### Finding a crystal with a chosen density of states at the Fermi level among crystals that contain nitrogen

This search covers 9 crystals that contain nitrogen. The target is a density of states at the Fermi level of 0.79 states/eV per atom, within 0.03 states/eV per atom, calculated with PBE in VASP 6.6.1 for one candidate at a time.

The volume per atom of every candidate is known from previous calculations and is tabulated as follows.

| candidate | volume per atom (Å³) |
|---|---|
| V5CN4 (I4/m) | 8.8 |
| HfTiN2 (P-3m1) | 11.1 |
| TaN (WC type) | 10.9 |
| HfRuN2 (P-3m1) | 11.0 |
| VN (wurtzite) | 10.7 |
| AlGaPN (Pmm2) | 15.5 |
| HfTi3N4 (P4/mmm) | 10.2 |
| Zr3HfN4 (P4/mmm) | 12.0 |
| MgMnGe2N4 (Cm) | 13.6 |

Among crystals that contain nitrogen, a larger volume per atom has in earlier results mostly gone with a lower density of states at the Fermi level. The search makes use of this. First, TaN is calculated, giving 0.03 states/eV per atom. Since the result is too low, V5CN4 is chosen next for its smaller volume per atom of 8.8 Å³. The result is 0.77 states/eV per atom. This crystal is the one sought, and the search ends here.